Goal: a maximum atomic spin moment of 4.67 μB (tolerance 0.10 μB) among 15 crystals that contain osmium. Method: PBE+U in VASP 6.6.1, one candidate per run. The table below gives the volume per atom of each candidate, taken from earlier calculations.

| candidate | structure | volume per atom (Å³) |
|---|---|---|
| Li4FeOsO6 | C2 | 9.3 |
| Eu2OsRe3 | P6_3/mmc | 19.2 |
| Ba2CrOsO6 | Fm-3m | 13.2 |
| Gd2OsRe3 | P6_3/mmc | 18.8 |
| Sr2MnOsO6 | I4/m | 13.1 |
| Gd6Al16Os7 | Fm-3m | 17.7 |
| EuOs2B2 | Fddd | 15.4 |
| Eu2Os12As7 | P-6 | 16.4 |
| La4Fe2Os4O19 | I222 | 12.9 |
| Eu2Ga10Os3 | P4/mbm | 17.8 |
| Eu6Ga16Os7 | Fm-3m | 18.6 |
| EuOs4Pb12 | Im-3 | 29.0 |
| Mn2Os2O7 | Fd-3m | 11.7 |
| EuOs2C2 | Fddd | 14.5 |
| Ca2MnOsO6 | I4/m | 12.2 |

Earlier results for crystals that contain osmium link the two properties: a larger volume per atom mostly means a larger maximum atomic spin moment. I pick the candidate accordingly.

I began with Eu6Ga16Os7, whose maximum atomic spin moment I calculated as 6.72 μB.

Since the value exceeds the target, I took Mn2Os2O7, whose volume per atom is smaller at 11.7 Å³. The result was 4.61 μB.

This crystal is the one I was looking for.